# Screening crystals of four elements by formation energy

Among 13 crystals of four elements, which one reaches a formation energy of −1.89 eV/atom, within 0.10 eV/atom? Calculations with PBEsol in VASP go through them one at a time.

The table below shows each candidate's mean nearest-neighbour distance, as found in earlier calculations.

```
candidate,structure,mean nearest-neighbour distance (Å)
Al3GaAs3P,Pm,2.41
Zr2HfSiO8,P2/m,1.95
SrLiAlF6,P312,1.91
MgZn2Cd3S6,P3m1,2.41
Zr2HfTi3N6,Cm,2.15
Ba2Ag2AsP,P-6m2,2.87
Ga3In3Sb2P4,Cm,2.45
TiTaNbCo9,P4mm,2.51
Ba3SrLi4P4,C2/m,2.79
NaNb2AgO6,R3,2.00
HfNbCN,P-6m2,2.15
AlGaIn2Te4,I422,2.97
TiHg4GeSe8,C2,2.47
```

Earlier results for crystals of four elements show that those with a larger mean nearest-neighbour distance mostly have a higher formation energy, which helps guide the choice.

First up is NaNb2AgO6, which gives −2.27 eV/atom.

Below target. Next is Zr2HfTi3N6, chosen for its larger mean nearest-neighbour distance (2.15 Å), and it gives −1.92 eV/atom.

That matches −1.89 eV/atom closely enough, so this crystal is the one.